Among 9 crystals of space group R3m, one with a bulk modulus of 30.10 GPa, within 1.00 GPa, was sought. Candidates were calculated one after another with optB88-vdW, using CP2K 2026.2.

Below, each candidate is listed with its mean nearest-neighbour distance, taken from earlier calculations.

```
candidate,mean nearest-neighbour distance (Å)
ReSeS,2.4562
AlGa3Sb3P,2.5473
B2PN,1.6996
SnBiSbTe4,3.1537
InSe,2.6985
WTe2,2.7622
ReTeS,2.5284
Al2SbAs,2.5433
InS,2.5625
```

In earlier results for crystals of space group R3m, those with a larger mean nearest-neighbour distance tended to have a lower bulk modulus. Candidates were chosen with this in mind. For the first candidate, Al2SbAs, the result was 56.33 GPa. The result was too high, so a crystal with a larger mean nearest-neighbour distance was taken next: InSe, whose mean nearest-neighbour distance is 2.6985 Å. It gave 26.21 GPa. Since the value fell short of the target, the next candidate was InS, with a smaller mean nearest-neighbour distance of 2.5625 Å. Its result was 30.09 GPa. The crystal therefore met the requirement, and the search stopped here.